# Choice of biaxial strain in the (010) plane for a required mean nearest-neighbour distance in BaPI (Cc)

This memo tracks a search on BaPI (Cc). The biaxial strain in the (010) plane is varied until the mean nearest-neighbour distance is 2.8882 Å within 0.0005 Å. All runs use PBE in GPAW. We can run at 0, +0.8, +1.6 and +2.4 % and at no other setting.

Start at +1.6 %. Result: 2.8952 Å. Current result: too high. From physics, stretching a crystal usually moves its atoms apart. So the search moves to 0 %. Result: 2.8879 Å. The result is close enough to 2.8882 Å. The search ends here, after two runs.